To see at which pressure AlB3N4 (Pmm2) attains a density of 2.55 g/cm³, within 0.02 g/cm³, we run a sequence of calculations with PBE+D3(BJ) in Quantum ESPRESSO 7.5. We should keep in mind that runs can only be made at the following settings: 0, 2, 4 and 8 GPa.

A first run at 0 GPa yields 2.41 g/cm³. The value so far is too low. Since pressure raises the density, the next setting should lie on the side this indicates, and so we take 2 GPa, which gives 2.54 g/cm³. That meets the tolerance, and we can stop after two runs.